## Finding the strain along [0001] under uniaxial stress that gives MgSiO3 (R-3) a chosen minimum optical phonon frequency

For MgSiO3 (R-3), which strain along [0001] under uniaxial stress gives a minimum optical phonon frequency of 205.62 cm⁻¹, within 1.00 cm⁻¹? We answer this with calculations in LAMMPS, using rigid-ion Morse. Runs are possible at -2, -1, 0, +1 and +2 % and at no other settings.

The first run, at +2 %, gives 182.96 cm⁻¹.

With the first run already at an end of the range and its value too low, there was just one direction left to go. Moving that way to +1 % gave 189.12 cm⁻¹.

Drawing a straight line through the last two results, we expect the target at about -1.7 %. The nearest setting we can use is -2 %. It gives 205.27 cm⁻¹.

That is close enough to the target to count, and the search ends here.